## Finding the strain along [0001] under uniaxial stress that gives HfTiCrN3 (P3m1) a desired uniaxial stress

Here the question is at which strain along [0001] under uniaxial stress the uniaxial stress of HfTiCrN3 (P3m1) comes to -3.2 GPa (within 0.3 GPa). Calculations with SevenNet-l3i5 in SevenNet 0.13.0 provide the answer. Runs are available at -2.4, -1.2, +1.2 and +2.4 % and at no other settings.

The first run, at -1.2 %, gives -1.6 GPa.

The value so far is too high. Since more stretching needs more tensile stress, the next run moved to -2.4 %, which gave -3.4 GPa. The result falls within the tolerance, so this setting is the one we keep.